### Picking one of the crystals that contain cadmium by its effective electron mass

Which of 9 crystals that contain cadmium has an effective electron mass of 0.16 mₑ, within 0.01 mₑ? The effective electron mass is calculated with rSCAN in GPAW, one candidate at a time. Structural relaxation was done first, with PBEsol, and the calculations here were run on the resulting structures. For each candidate, the band gap is already available from earlier work. The table lists them.

| candidate | band gap (eV) |
|---|---|
| ZnCdTe2 (P-4m2) | 1.412 |
| CdSe (zinc blende) | 1.027 |
| ZnGa4CdO8 (F-43m) | 2.580 |
| MgZnCd2Te4 (Pmm2) | 1.720 |
| MgCdTe2 (P-4m2) | 2.025 |
| ZnIn4CdO8 (F-43m) | 1.670 |
| ZnAl4CdO8 (F-43m) | 3.861 |
| BeCdSeS (P3m1) | 2.397 |
| MgZnCd2Te4 (P3m1) | 1.524 |

In previous results for crystals that contain cadmium, the effective electron mass is mostly larger when the band gap is larger. That trend guides which candidate to try.

Candidate 1 is MgZnCd2Te4 (P3m1). The calculation gives 0.14 mₑ.

Below the target. Next is MgZnCd2Te4 (Pmm2), with a band gap of 1.720 eV, which is larger. The calculation gives 0.13 mₑ.

Against expectation, the result for MgZnCd2Te4 (Pmm2) is further off. So more than the band gap matters, and we keep searching. Since the value lies below the target, we take MgCdTe2, whose band gap is larger at 2.025 eV. Its result is 0.15 mₑ.

So this crystal meets the target 0.16 mₑ, and no further candidates need to be checked.